Which of the crystals of space group P-43m that contain fluorine reaches the wanted band gap

Which of 10 crystals of space group P-43m that contain fluorine reaches a band gap of 5.814 eV, within 0.200 eV? To answer this, the band gap is computed with r2SCAN in VASP for one candidate at a time. The table below lists the mean nearest-neighbour distance of each candidate, as known from earlier calculations.

| candidate | mean nearest-neighbour distance (Å) |
|---|---|
| Sr4Cl5F3 | 2.8487 |
| Au4NF | 2.0201 |
| CaHF | 2.3530 |
| AlCuF4 | 1.7484 |
| Sr4H7F | 2.5267 |
| Sr4H3F5 | 2.5139 |
| Mg4Cl5F3 | 2.5238 |
| Ca4H7F | 2.3471 |
| Ca4H3F5 | 2.3553 |
| Ca4Cl5F3 | 2.7143 |

In earlier results for crystals of space group P-43m that contain fluorine, crystals whose mean nearest-neighbour distance is larger mostly have a band gap that is larger, which serves as a guide for the selection.

1. The first candidate is Mg4Cl5F3, whose band gap comes out as 4.286 eV.
2. With the last result too low, Ca4Cl5F3 is chosen next for its larger mean nearest-neighbour distance of 2.7143 Å. Its calculation gives 5.782 eV.

This crystal is therefore the one the search was looking for, and the search ends after two runs.